## Which biaxial strain in the (0001) plane brings GaP (wurtzite) to the wanted minimum direct gap

At which biaxial strain in the (0001) plane does GaP (wurtzite) reach a minimum direct gap of 0.9 eV, within 0.1 eV? I worked this out with PBEsol calculations in SIESTA. Only 0, +1, +2 and +3 % are available as settings for these runs.

At +3 %, the first result was 0.7 eV. Because the starting run was at the edge of the settings and fell short, the candidates narrowed to one side. Running +2 % gave 0.9 eV. With that, the target of 0.9 eV is met within the tolerance, and the search is done.